Computational search for a given elastic constant C44 in crystals that contain indium

PET-OMAD-S calculations in UPET 0.3.1 are used to identify, among 14 crystals that contain indium, a crystal whose elastic constant C44 equals 48.43 GPa within 2.00 GPa. One candidate is calculated at a time. Earlier calculations provide the volume per atom of every candidate, and these values are collected below.

```
candidate   structure  volume per atom (Å³)
GaInSb2         P-4m2                31.512
Sr2VInO6       P4/mmm                12.741
Al2InSbP2        P3m1                24.369
InCuAu2          P3m1                16.956
LaIn3      Cu3Au type                25.977
InBSb2            R3m                25.147
Ga4InN5           R3m                12.177
Lu3InN4        I4/mmm                12.713
Ga2In5N7          R3m                14.336
InMo3S3        P6_3/m                18.997
ZnInBiTe          R3m                33.014
Al2InAs2N       I-4m2                19.113
AlInSbN           R3m                21.344
In4SbAsP2       I-42m                28.201
```

For crystals that contain indium, it is known from earlier results that the elastic constant C44 is mostly lower where the volume per atom is larger. This relation is applied when candidates are chosen.

InCuAu2 is calculated first and gives 33.67 GPa. The value falls short of the target, so a candidate with a smaller volume per atom is chosen. For Ga2In5N7 (14.336 Å³), 47.51 GPa is obtained. The target of 48.43 GPa is thus met by this crystal, and no further candidates were examined.